### Target Fermi velocity: a search among crystals of three elements

Search over 9 crystals of three elements. Target Fermi velocity: 5.804 ×10⁵ m/s within 0.100 ×10⁵ m/s. Each candidate is a separate PBE calculation in VASP 6.6.1. The input structures had been relaxed with r2SCAN first. Already available for all candidates: the mean atomic mass.

| candidate | structure | mean atomic mass (u) |
|---|---|---|
| TiTaN2 | P3m1 | 64 |
| Cd2TeSe | R-3m | 108 |
| NbMoN2 | P-3m1 | 54 |
| Hg2TeSe | R-3m | 152 |
| TiVC | R3m | 37 |
| GaAuRe2 | P4/mmm | 160 |
| Ti2CuRu | P4mm | 65 |
| In2AsN | R3m | 80 |
| Zn2TeSe | R-3m | 84 |

Earlier results for crystals of three elements show a trend. Those with a higher mean atomic mass mostly have a higher Fermi velocity. This guides the choice of the next candidate. Starting candidate: TiVC, with 2.661 ×10⁵ m/s. That is too low. Next comes a crystal with a higher mean atomic mass: Hg2TeSe, at 152 u. It gives 6.053 ×10⁵ m/s. The value is too high, so the search moves to a lower mean atomic mass. Zn2TeSe has 84 u, and its result is 5.746 ×10⁵ m/s. This is the crystal that was looked for. The search ends here.